**Share of Zn replaced by Cd required for a specified density of states near the Fermi level in ZnCo2Si (P4/mmm)**

For ZnCo2Si (P4/mmm), the share of Zn replaced by Cd is varied until the density of states near the Fermi level equals 0.538 states/eV per atom within 0.005 states/eV per atom. Each run is an r2SCAN+rVV10 calculation in the unnamed plane-wave code. The accessible settings are limited to 0, 33.3, 66.7 and 100 %.

A first calculation at 0 % returns 0.477 states/eV per atom. The extreme setting used first gave a value below the target, so the search continues on one side only, with 33.3 %. The result is 0.502 states/eV per atom. By a linear estimate, the target lies at about 81 %. Running at the nearest available setting, 66.7 %, gives 0.539 states/eV per atom. The target of 0.538 states/eV per atom is met within tolerance, and the search stops here.